The strain along [001] under uniaxial stress is to be found at which MgZn3Cd2O6 (Cm) has a uniaxial stress of -1.59 GPa, within 0.20 GPa. Calculations are done with PBEsol in VASP 6.6.1. Runs are restricted to the settings -3, -1.5, +1.5 and +3 %.

At -1.5 %, the first result is -1.15 GPa. So far the result is too high. It is known that more stretching needs more tensile stress. The next setting was therefore -3 %, which gave -2.23 GPa. The search ends without a match. Between -3 % and -1.5 %, which are adjacent settings, the target of -1.59 GPa is crossed, but neither result is within the tolerance. Closest: -1.5 %, giving -1.15 GPa. By linear interpolation, the target would be reached at about -2.1 %.